To locate the biaxial strain in the (0001) plane at which TiS2 (CdI2 type) attains a Fermi velocity of 3.320 ×10⁵ m/s within 0.020 ×10⁵ m/s, we performed LDA calculations in FLEUR at several settings. The crystal structures were taken from an earlier relaxation with PBE+D3(BJ). Only the settings 0, +0.5, +1 and +1.5 % are admissible in the runs, which means that the search proceeds over these values alone.

The first run, at 0 %, gives 3.576 ×10⁵ m/s. The extreme setting used in the first run produced a value that was too high, which leaves only one side of the range open. The run with +0.5 % follows and gives 3.452 ×10⁵ m/s. The linear estimate from the last two runs places the target at roughly +1.03 %, so the next run is made at +1 %, the nearest setting available. It gives 3.327 ×10⁵ m/s. Since this falls inside the tolerance, the search ends, after three runs in total.